Which of these 11 crystals that contain lead reaches a minimum direct gap of 0.55 eV within 0.10 eV? Running them in turn with PBEsol in VASP 6.6.1. Volume per atom of the candidates, from earlier calculations:

```
candidate  structure  volume per atom (Å³)
Ce2SnPbO6         R3                16.206
GePb4Te5        R-3m                31.787
ZnPbS2          Pmmn                20.791
CdPb3Se4        C2/m                26.849
BaW2PbO8         I-4                15.738
ZrPbN2        P4/nmm                16.081
Ta2Pb3O8          C2                14.953
Pb8Te7S         Pmmm                32.446
PtPb4O6         R-3c                16.241
YbPbTe2         R-3m                32.098
ScTaPb2O6     P4/mmm                13.316
```

For crystals that contain lead, a larger volume per atom mostly goes with a smaller minimum direct gap. That is from earlier results. We use it to pick the next candidate.

PtPb4O6 first. Result: 0.30 eV. This is below the target, so a crystal with a smaller volume per atom is next: Ta2Pb3O8, with 14.953 Å³. It gives 3.02 eV. Linear estimate for volume per atom: 16.123 Å³. ZrPbN2 is closest among those left, with 16.081 Å³. Value 0.61 eV. This is the one. We stop here.